Exercise: at which share of S replaced by Se does the mean nearest-neighbour distance of Li3PS4 (I-42m) reach 2.2202 Å, within 0.0060 Å? We answer this with calculations using PBE in GPAW. A calculation is possible at 0, 25, 50, 75 and 100 %, but at no other setting.

At 100 %, the first calculation gives 2.3697 Å. Step 2. The value from the first run is too high. That run used an end setting, so all remaining settings lie on one side of it. We take 50 % next. The result is 2.2708 Å. A linear estimate from the last two runs gives about 24 %. The nearest available setting is 25 %. There we get 2.2333 Å. The value moved toward the target but did not reach it. So we continue to 0 %. It gives 2.2182 Å. This value is close enough to the target of 2.2202 Å. The search stops here.

We now collect the runs in one table. They appear in the order in which they were made.

```
share replaced (%)  mean nearest-neighbour distance (Å)
100                                              2.3697
50                                               2.2708
25                                               2.2333
0                                                2.2182
```